At which share of P replaced by As does the onset of strong absorption of MgP4 (P2_1/c) reach 2.39 eV, within 0.03 eV? Calculations with r2SCAN in VASP answer this. Only the settings 0, 12.5, 50, 75 and 100 % are available for runs.

A first run at 0 % gives 2.51 eV. The search started from an extreme setting. That run gave a value that was too high. All remaining settings therefore lie on one side. The next choice was 12.5 %, which gave 2.39 eV. The value falls within the tolerance. The search took two runs in all.